Tuning the minimum direct gap of BaS (rock salt) by biaxial strain in the (001) plane

This section determines the biaxial strain in the (001) plane at which the minimum direct gap of BaS (rock salt) reaches 2.268 eV, within 0.003 eV, using PBE+D3(BJ) calculations in GPAW. Calculations are available only at the settings -2, -1, 0, +1 and +2 %.

A first calculation at +1 % yields 2.258 eV. As the value falls short of the target and the direction of change is not yet known, a further run at +2 % is made. It yields 2.266 eV. This is within the tolerance, and the search ends after two runs.